Density of states near the Fermi level among crystals that contain palladium

Among 9 crystals that contain palladium, one with a density of states near the Fermi level of 0.40 states/eV per atom, within 0.02 states/eV per atom, was sought. Candidates were calculated one after another with PBEsol, using VASP.

Below, each candidate is listed with its volume per atom, taken from earlier calculations.

```
candidate      structure  volume per atom (Å³)
LiPd2Sn          Heusler                15.283
Fe3Pd4Pt          P4/mmm                13.675
InPd5                R32                15.273
Zn4CdAu2Pd          R-3m                15.316
AlPd2Ge             C222                15.109
CuPd2Sn          Heusler                15.125
Y3Zn2Pd           P4/mmm                21.394
InCu2Pd2SnBi2       P3m1                20.215
PdPtTe2             Pmmm                26.315
```

In earlier results for crystals that contain palladium, those with a larger volume per atom tended to have a lower density of states near the Fermi level. Candidates were chosen with this in mind.

1. For the first candidate, Zn4CdAu2Pd, the result was 0.26 states/eV per atom.
2. A candidate with a smaller volume per atom was needed because the result was too low. Fe3Pd4Pt, with 13.675 Å³, gave 0.80 states/eV per atom.
3. Taking a linear estimate through the two latest results, the target corresponded to a volume per atom of about 14.891 Å³. AlPd2Ge came nearest with 15.109 Å³ and gave 0.45 states/eV per atom.
4. The straight line through the last two points reached the target at a volume per atom near 15.314 Å³. The next candidate was therefore LiPd2Sn, whose volume per atom is 15.283 Å³. It gave 0.40 states/eV per atom.

This crystal matched the target of 0.40 states/eV per atom, and the search was ended after four runs.